Tuning ZrFe6Ge6 (P6/mmm) to a chosen maximum atomic spin moment by varying the share of Ge replaced by Si

Our aim is a maximum atomic spin moment of 1.33 μB for ZrFe6Ge6 (P6/mmm), within 0.01 μB. The setting to vary is the share of Ge replaced by Si, and each run is a PBEsol calculation in VASP 6.6.1. Runs can be done at 0, 16.7, 50, 83.3 and 100 %, but not at any setting in between or beyond.

The search begins at 16.7 %, with a result of 1.35 μB.

Since the result is too high and the direction is not yet known, we make a second run at 50 %. The result is 1.32 μB.

That meets the target of 1.33 μB. The search is complete after two runs.

Interpolation between the runs places exactly 1.33 μB at about 38.9 %.